I ask which of 11 crystals that contain boron has a heat capacity at 300 K of 17.0 J/(K·mol of atoms), within 0.3 J/(K·mol of atoms), and calculate the heat capacity at 300 K for one candidate at a time with PET-OMAD-S in UPET.

The mean atomic mass of each candidate is already known and is listed below.

| candidate | mean atomic mass (u) |
|---|---|
| NbB2 (P6/mmm) | 38.18 |
| Ni2B (I4/mcm) | 42.73 |
| Lu2YB6 (R-3m) | 55.97 |
| Zr2NbB6 (R-3m) | 37.80 |
| Y2MgB6 (R-3m) | 29.66 |
| TiNb2B6 (R-3m) | 33.17 |
| YHf2B6 (R-3m) | 56.75 |
| Sc3InB (Pm-3m) | 52.10 |
| BaB6 (Pm-3m) | 28.88 |
| ScHfB4 (Pmmm) | 44.45 |
| InB3N4 (P-43m) | 25.41 |

I choose candidates with the help of earlier results for crystals that contain boron: in these, the mean atomic mass and the heat capacity at 300 K mostly rise together, so a higher mean atomic mass points to a higher heat capacity at 300 K.

I start with Ni2B and obtain 21.0 J/(K·mol of atoms). Too high. I therefore pick InB3N4, whose mean atomic mass is lower at 25.41 u, and obtain 13.8 J/(K·mol of atoms). Drawing a straight line through the two latest results, I expect the target at a mean atomic mass of roughly 33.11 u. Among those left, TiNb2B6, at 33.17 u, is nearest, and I obtain 16.1 J/(K·mol of atoms). A straight line through the last two results puts the target at a mean atomic mass of about 36.21 u. Of the candidates left, Zr2NbB6 comes nearest with 37.80 u, and it gives 16.6 J/(K·mol of atoms). That is too low, so I turn to a crystal with a higher mean atomic mass: NbB2, whose mean atomic mass is 38.18 u. It gives 16.9 J/(K·mol of atoms). The search is complete after five runs, since this is the crystal sought.